## Screening crystals of space group Cmmm that contain molybdenum for a given Debye temperature

The goal is a crystal with a Debye temperature of 286.7 K. A deviation of up to 10.0 K is accepted. There are 9 crystals of space group Cmmm that contain molybdenum to choose from. We calculate them one by one with SevenNet-l3i5 in SevenNet. For all candidates, the mean atomic mass is known in advance. It is given below.

| candidate | mean atomic mass (u) |
|---|---|
| Al2Mo | 49.97 |
| AgMo3 | 98.93 |
| TiMo | 71.91 |
| TaMo | 138.45 |
| TiMo3 | 83.93 |
| WMoSi4 | 65.36 |
| W2MoO9 | 50.64 |
| TiMo7 | 89.94 |
| NbMo3 | 95.19 |

Earlier results for crystals of space group Cmmm that contain molybdenum show that those with a higher mean atomic mass mostly have a lower Debye temperature. This guides the choice of candidate.

1. First comes TaMo. Its result is 250.6 K.
2. This is too low. So a crystal with a lower mean atomic mass is next: AgMo3, with a mean atomic mass of 98.93 u. It gives 230.4 K.
3. AgMo3 does not follow the rule of thumb. Its result is further from the target. Other factors besides the mean atomic mass must matter. We go on. Since the result is too low, TiMo3 comes next. Its mean atomic mass of 83.93 u is lower. The calculation gives 291.5 K.

This crystal meets the target of 286.7 K. No more candidates need testing.